Question: which biaxial strain in the (0001) plane gives Cd2TeSe (R3m) a volume per atom of 32.6 Å³, to within 0.1 Å³? Runs with CP2K at the PBE+D3(BJ) level settle it. No setting other than 0, +1, +2 and +3 % can be run.

A first calculation at 0 % yields 32.0 Å³. The value so far is too low. Since stretching a crystal usually gives it more volume, the next setting is +2 %, which gives 32.7 Å³. That is within tolerance, so no further run is needed. The search took two runs. Interpolation between the runs gives about +1.71 % for exactly 32.6 Å³.